For Re (hcp), the question was which biaxial strain in the (0001) plane would bring the volume per atom to 14.09 Å³, within 0.05 Å³. Runs with PBEsol in Quantum ESPRESSO 7.5 were made to settle it. The available settings were -2.4, -1.2, 0, +1.2 and +2.4 %, and no calculations were made between or beyond them.

At −1.2 %, the first calculation gave 14.30 Å³.

Given a value that was too high, and given that stretching a crystal usually gives it more volume, the search moved to −2.4 %. The calculation returned 14.07 Å³.

The value was within the tolerance of the target, which ended the search.